Here we search for one setting. What pressure brings the volume per atom of ZrTiO4 (I4_1md) to 10.91 Å³? We accept any result within 0.03 Å³. The runs use UPET with PET-OMAD-S+D3(BJ). The answer must come from the settings we can actually run. Those are 0, 3, 6, 9 and 12 GPa, and only those.

Run one, at 0 GPa, gives 11.32 Å³. We are too high at the moment. Recall that pressure lowers the volume per atom. This points us to 6 GPa, which gives 11.02 Å³. Fit a straight line to the last two points. The target falls at roughly 8.2 GPa. So we run at 9 GPa, the nearest setting. We get 10.89 Å³. This is close enough to the target of 10.91 Å³. We stop here.

The runs above are summarised below. Read the table from top to bottom to follow the order of work.

```
pressure (GPa)  volume per atom (Å³)
0                              11.32
6                              11.02
9                              10.89
```